The task is to find a crystal with an ionisation energy of 5.4 eV, within 0.1 eV, among 9 films that contain bismuth. Calculations run one by one with HSE06 in the unnamed plane-wave code. Table of mean nearest-neighbour distances, one per candidate, from earlier calculations:

| candidate | crystal structure | film | mean nearest-neighbour distance (Å) |
|---|---|---|---|
| InBiO3(11-20) | R3c | 11.7 Å | 2.1046 |
| Sr2ZnBiP(010) | P2_1/m | 8.9 Å | 2.5979 |
| Bi2SeO6(110) | Ccce | 8.0 Å | 1.8731 |
| NbBiO4(110) | Cmc2_1 | 11.3 Å | 1.9655 |
| LaBiO4(001) | C2/c | 8.3 Å | 2.1091 |
| GaBiTeO6(11-20) | P312 | 10.4 Å | 1.9257 |
| Bi2SO2(001) | Pnnm | 7.6 Å | 2.2523 |
| Sr2ScBiO6(11-20) | R-3 | 8.7 Å | 2.0961 |
| GaBiO3(001) | Pcca | 14.9 Å | 1.8959 |

The search relies on earlier results for films that contain bismuth. In these, the ionisation energy is mostly lower where the mean nearest-neighbour distance is larger.

Starting candidate: InBiO3(11-20), with 6.8 eV. That is too high. Next comes a crystal with a larger mean nearest-neighbour distance: Bi2SO2(001), at 2.2523 Å. It gives 5.4 eV. This is the crystal that was looked for. The search ends here.